## Density of MgZn5O6 (Cm) as a function of share of Zn replaced by Cd

The aim here is to find the share of Zn replaced by Cd at which MgZn5O6 (Cm) has a density of 5.22 g/cm³, give or take 0.09 g/cm³. Each run uses PBE in GPAW 26.7.0. Runs can be done only at 0, 40, 60, 80 and 100 %, and at no other settings.

At 100 %, the first result is 5.90 g/cm³. Run one used an extreme setting, and its value was too high. That leaves settings on one side only, and 60 % comes next, giving 5.66 g/cm³. Right direction, but still short of the target. The next run is further along, at 40 %, and gives 5.49 g/cm³. Using a straight line through the two latest runs, the estimate is about 8 %. The nearest setting available is 0 %. Result: 5.03 g/cm³. This one has no exact answer. 0 % and 40 % sit next to each other and their results enclose 5.22 g/cm³, but both are outside the tolerance. 0 % gives the closest value, 5.03 g/cm³. Drawing a straight line between the two results, the target would be reached at around 17 %.